Search among crystals of space group I4/mcm for a crystal with a set maximum zone-centre phonon frequency without LO shift

The question addressed is which of 9 crystals of space group I4/mcm has a maximum zone-centre phonon frequency without LO shift of 449 cm⁻¹, within 10 cm⁻¹. The maximum zone-centre phonon frequency without LO shift is calculated one candidate at a time with PBEsol in the unnamed plane-wave code.

Earlier calculations provide the volume per atom of every candidate, as shown below.

```
candidate  volume per atom (Å³)
Mn2B                       8.50
Th2Ge                     26.73
Al5Ru                     16.39
Th2Ag                     26.77
Al5Pd                     16.71
Hf2Co                     17.33
AlInTe2                   28.89
In2Ir                     19.64
Th2Si                     26.00
```

Among crystals of space group I4/mcm, a larger volume per atom has mostly been found together with a lower maximum zone-centre phonon frequency without LO shift in earlier results. The choice of the next candidate is guided by this.

A first calculation was made for Mn2B, giving 636 cm⁻¹.

That is too high, so the next candidate should have a larger volume per atom: Al5Ru, with a volume per atom of 16.39 Å³. It gives 450 cm⁻¹.

This crystal is therefore taken to be the one sought, and the search is concluded after two runs.